The aim is to find the thickness of a film with (10-10) faces at which HgS (wurtzite) has a minimum direct gap of 0.723 eV, to within 0.030 eV. The runs use r2SCAN+D4 in VASP. The geometries were taken from an earlier relaxation with r2SCAN. We can only run the calculations at 3.6, 7.2, 10.8 and 14.4 Å.

The search opens with a run at 14.4 Å, which gives 0.545 eV. The value from the first run, made at the extreme setting, is too low. With only one direction left, we take 7.2 Å next. The result is 0.912 eV. The target lies between the results at 7.2 Å and 14.4 Å, so we run at 10.8 Å, which lies between them. It gives 0.709 eV. That result is close enough to the target of 0.723 eV, and we stop after three runs.